### Finding a crystal with a given maximum zone-centre phonon frequency without LO shift among crystals that contain indium

We have 11 crystals that contain indium. We want one with a maximum zone-centre phonon frequency without LO shift of 319.7 cm⁻¹, give or take 6.0 cm⁻¹. Each candidate is calculated separately with vdW-DF-C09 in SIESTA. Earlier calculations already give the mean nearest-neighbour distance for each candidate. The table shows them.

| candidate | structure | mean nearest-neighbour distance (Å) |
|---|---|---|
| InNiAu2 | P4/mmm | 2.8495 |
| GaInAs2 | P-4m2 | 2.5374 |
| Ba3Al2In2 | Immm | 3.0931 |
| GaInCu2O4 | P-3m1 | 1.9111 |
| AlGaIn2Sb4 | Amm2 | 2.7251 |
| In2SeS | P-6m2 | 2.6096 |
| GaIn2As2P | Imm2 | 2.5340 |
| InCu2Ag | F-43m | 2.7017 |
| InCd2Ag | F-43m | 2.9814 |
| In2TeSe | R3m | 2.7641 |
| AlIn3As4 | P-43m | 2.5534 |

For crystals that contain indium, a larger mean nearest-neighbour distance mostly goes with a lower maximum zone-centre phonon frequency without LO shift. That is what earlier results show. So it guides which candidate we pick.

We calculate GaInAs2 first and get 237.2 cm⁻¹.

The result is too low, so the next mean nearest-neighbour distance should be smaller. GaIn2As2P has 2.5340 Å. It gives 316.1 cm⁻¹.

This meets 319.7 cm⁻¹ within the tolerance. So the search has found its crystal.